I wanted the pressure at which Li2Te (antifluorite) has an isotopically pure lattice thermal conductivity at 300 K of 7.24 W/(m K), to within 0.30 W/(m K). To find it, I ran PET-OMat-S in UPET 0.3.1. I have 0, 1.5, 3 and 4.5 GPa to choose from when setting up runs, and nothing in between.

I started at 4.5 GPa, which gives 13.14 W/(m K). The next run uses 1.5 GPa and gives 10.25 W/(m K). I chose it because the first run, made at the extreme setting, gave a result that was too high, so only settings on one side were left.

Right direction, not far enough yet. Next is 0 GPa, giving 7.43 W/(m K). That is within the tolerance, so the search ends here.